GaCuS2 (I-42d): setting the mean nearest-neighbour distance by changing the biaxial strain in the (001) plane

This search looks for the biaxial strain in the (001) plane at which the mean nearest-neighbour distance of GaCuS2 (I-42d) comes to 2.2954 Å, within 0.0009 Å. Each run uses PET-MAD-S 1.6 in UPET. Only the values -1.5, -0.75, 0, +0.75 and +1.5 % can be sampled in the calculations.

A first run at −1.5 % yields 2.2861 Å. The value so far is too low. We know that stretching a crystal usually moves its atoms apart. The next run therefore used −0.75 %. It gave 2.2912 Å. From a straight line through the last two points, the target lies at about −0.13 %. The run at 0 % gives 2.2960 Å. This meets the target of 2.2954 Å within the tolerance. The search ends.

Below is the full list of runs, in the order in which they were made.

| strain (%) | mean nearest-neighbour distance (Å) |
|---|---|
| −1.5 | 2.2861 |
| −0.75 | 2.2912 |
| 0 | 2.2960 |